### A search over crystals of three elements for a given band gap

The task is to pick out, from 14 crystals of three elements, a crystal whose band gap is 5.513 eV within 0.200 eV. Each candidate is calculated in turn with HSE06@PBE, using GPAW. The crystal structures were relaxed beforehand with a different method, LDA. The mean atomic mass of each candidate is already known and is listed below.

| candidate | structure | mean atomic mass (u) |
|---|---|---|
| Ga2SbAs | P-4m2 | 84 |
| Si3Ge3N8 | C2 | 30 |
| B2SbP | P-4m2 | 44 |
| Na2SeO4 | Fddd | 27 |
| Pb2TeSe | R-3m | 155 |
| HfSi5N8 | Pm | 31 |
| YAgSe2 | P3m1 | 89 |
| MgZn5S6 | P3m1 | 45 |
| InHO2 | Pnnm | 37 |
| AlAgTe2 | I-42d | 98 |
| Mg5CdO6 | Cm | 27 |
| Sr4ICl7 | Pm | 60 |
| Na2ICl | R-3m | 52 |
| MgZnSe2 | P6_3mc | 62 |

Earlier results for crystals of three elements show that those with a higher mean atomic mass mostly have a smaller band gap, so I used that to guide the choice.

1. Starting with YAgSe2, the result was 2.628 eV.
2. The result lies below the target. The next candidate was Na2SeO4, with a lower mean atomic mass of 27 u, and it gave 5.682 eV.

That matches the target of 5.513 eV within the tolerance, so this is the crystal I was looking for. It took two runs to find it.